Calculations with PBE0@PBE, performed in GPAW 26.7.0, were used to establish at which strain along [001] under uniaxial stress the band gap of GeSe (Pnma) came to 1.597 eV within a tolerance of 0.010 eV. The calculations used structures that had previously been relaxed with rev-vdW-DF2. Runs were possible only at the following settings: -4.5, -3, -1.5 and 0 %.

The initial setting was 0 %, for which 1.805 eV was obtained.
Because the opening run sat at an extreme of the range and its result exceeded the target, the search continued from the one side left open. Setting -3 % was tried next and yielded 1.594 eV.
The run at -3 % gave 1.594 eV, which met the target of 1.597 eV, so the search concluded after two runs.
Interpolating between the runs, the setting for precisely 1.597 eV was estimated at about -2.96 %.